### Identifying a crystal of specified density among crystals that contain rhodium

The question addressed is which of 11 crystals that contain rhodium reaches a density of 12.10 g/cm³, within 0.20 g/cm³. The density is obtained candidate by candidate from LDA calculations in GPAW 26.7.0. The candidates are listed below together with their mean atomic mass, which is known beforehand.

| candidate | mean atomic mass (u) |
|---|---|
| LuRh3B (Pm-3m) | 98.9 |
| YRh2Ge2 (I4/mmm) | 88.0 |
| CeRh3B (Pm-3m) | 91.9 |
| Al4CuRh (I422) | 45.7 |
| CoRh (Fd-3m) | 80.9 |
| LaRhGe3 (I4mm) | 91.9 |
| YRh3B (Pm-3m) | 81.7 |
| CuRhO2 (R-3m) | 49.6 |
| TiRhAs (half-Heusler) | 75.2 |
| CoRh (P4/mmm) | 80.9 |
| TiRhSb (half-Heusler) | 90.8 |

Among crystals that contain rhodium, a higher mean atomic mass has in earlier results mostly gone with a higher density, and the selection is guided accordingly.

1. The search begins with YRh3B, which gives 9.68 g/cm³.
2. The value is below the target. A higher mean atomic mass is therefore sought, and LuRh3B (98.9 u) is calculated next, giving 11.96 g/cm³.

This crystal therefore meets the target of 12.10 g/cm³, and the search concludes after two runs.